One of 9 crystals that contain iron with a longitudinal speed of sound of 5.8 km/s, within a tolerance of 0.1 km/s, is sought. The candidates are calculated in turn with PET-OMat-S, using UPET.

The candidates are listed below together with their mean atomic mass, which is already known.

```
candidate       structure  mean atomic mass (u)
FeIr3          Cu3Au type                   158
Fe3Co2               Fmmm                    57
MnFe4Co2Ni3          P4mm                    57
NbFeSb       half-Heusler                    90
Fe3Pt          Cu3Au type                    91
MnFe3Co4B4           Amm2                    42
TmFe2SiGe            I4mm                    76
FeCo4Ni4           I4/mmm                    58
MnFeB              P4/mbm                    41
```

The choice is guided by a trend seen in earlier results for crystals that contain iron: among them, a higher mean atomic mass mostly goes with a lower longitudinal speed of sound. As the first candidate, FeIr3 is taken. Its longitudinal speed of sound comes out as 4.4 km/s. Since the value falls short of the target, a candidate with a lower mean atomic mass is chosen, namely Fe3Pt (91 u). The calculation yields 4.0 km/s. Against the expectation from the rule of thumb, the value for Fe3Pt lies further from the target. It follows that the mean atomic mass is not all that matters, and further candidates are examined. A crystal with a lower mean atomic mass is needed because the last value is too low. The choice falls on MnFeB (mean atomic mass 41 u), which gives 6.7 km/s. From a straight line through the two most recent results, a mean atomic mass of about 58 u is expected to meet the target. The next candidate is FeCo4Ni4, whose mean atomic mass of 58 u comes closest, and the result is 5.8 km/s. The target of 5.8 km/s is met within the tolerance, and the search among the crystals ends here.